## Searching crystals that contain aluminium for a given effective electron mass

Which of the 15 crystals that contain aluminium has an effective electron mass of 0.08 mₑ, give or take 0.02 mₑ? I checked one candidate at a time with r2SCAN calculations in GPAW.

Here is the band gap for each candidate, taken from earlier calculations:

```
candidate           band gap (eV)
AlInCu2O4 (P2/m)             1.39
Al2GaInSb4 (P1)              0.74
MgAl2Se4 (spinel)            2.19
AlAs (wurtzite)              2.13
AlIn3N4 (C2/m)               1.12
AlInB2N4 (Cm)                1.36
AlInO3 (P6_3/mmc)            3.05
AlGaSe3 (C2/m)               0.77
YAl3InN5 (Imm2)              1.90
Al3Sb2As (I-4m2)             1.35
Al5In3As4P4 (P1)             1.76
Al3GaSbAs3 (Amm2)            0.56
Sc2AlIn2N5 (C2/m)            1.96
LaLuAl2O6 (P4/mmm)           3.73
NaMg2AlSe4 (I-42m)           3.21
```

Among crystals that contain aluminium, a larger band gap has mostly gone with a larger effective electron mass in earlier results. That steered which candidate I picked next.

1. Starting with AlGaSe3, I got an effective electron mass of 0.11 mₑ.
2. Since the result was too high, I moved to a crystal with a smaller band gap, Al3GaSbAs3 (0.56 eV), and got 0.09 mₑ.

Since this is within the tolerance, this crystal is the answer, found after two runs.